Finding the share of Se replaced by S that gives Bi4TeSe5 (C2/m) a chosen volume per atom

Calculations with PBE+D3(BJ) in VASP are used to find the share of Se replaced by S at which the volume per atom of Bi4TeSe5 (C2/m) comes to 27.7 Å³, within 0.1 Å³. The available runs cover 0, 40, 60, 80 and 100 % and nothing in between.

At 40 %, the first calculation yields 28.3 Å³. That is too high, and a single run does not show which way to go, so a second run follows at 0 %. It gives 29.1 Å³.

Since the result moved away from the target, the next run is at 60 %, on the opposite side. It returns 27.7 Å³. This lies close enough to the target to end the search.